## Matching a target band gap among crystals of space group P2_1

Which of 10 crystals of space group P2_1 has a band gap of 3.502 eV, within 0.100 eV? The band gap is calculated with HSE06@PBE in GPAW 26.7.0, one candidate at a time. The structures used here had been relaxed beforehand with a different method, PBEsol. The mean atomic mass of each candidate is already known and is listed below.

| candidate | mean atomic mass (u) |
|---|---|
| Na5YSe2S2 | 42.59 |
| YNbO4 | 40.97 |
| Cs2HgI4 | 139.14 |
| GeCO4 | 24.77 |
| YAlGaN3 | 37.94 |
| NbInTe2O2 | 82.49 |
| Mg2SiGeN4 | 25.67 |
| CaLiSiHO4 | 17.51 |
| Cd2SiGeN4 | 47.70 |
| Cd3Te3O10 | 55.00 |

For crystals of space group P2_1, earlier data suggest the mean atomic mass and the band gap mostly move in opposite directions: a higher mean atomic mass usually means a smaller band gap. This steers the search. The first candidate is YAlGaN3, with a band gap of 3.727 eV. Too high, so the next pick has a higher mean atomic mass. That is Na5YSe2S2, at 42.59 u, and it comes out at 3.487 eV. That matches 3.502 eV closely enough, so this crystal is the one.